### Finding a given lattice parameter a among crystals of space group P-43m

The question is which of 12 crystals of space group P-43m has a lattice parameter a of 6.471 Å, within 0.020 Å. The lattice parameter a is calculated with Stillinger-Weber in LAMMPS 22 Jul 2025, one candidate at a time.

Each candidate's mean atomic mass is known beforehand and listed here.

| candidate | mean atomic mass (u) |
|---|---|
| Hg4Te3S | 152.2 |
| Cd3HgTe4 | 131.0 |
| ZnHg3Te4 | 147.2 |
| Cd4TeS3 | 84.2 |
| Zn4Te3S | 84.5 |
| Zn3HgSe4 | 89.1 |
| Cd4Se3S | 89.8 |
| Cd4Te3S | 108.1 |
| Hg4SeS3 | 122.2 |
| CdHg3Te4 | 153.1 |
| Cd4SeS3 | 78.1 |
| Hg4TeS3 | 128.3 |

Earlier results for crystals of space group P-43m point to a rule that holds for most of them: a higher mean atomic mass goes with a larger lattice parameter a. The candidates were picked on that basis.

First candidate: Cd4Se3S, giving 5.997 Å. Since the value is too low, the next choice is ZnHg3Te4, whose mean atomic mass is higher at 147.2 u. The result is 6.370 Å. That is too low, so the next candidate has a higher mean atomic mass: CdHg3Te4, at 153.1 u. It gives 6.465 Å. This is the crystal I was looking for, so the search ends here.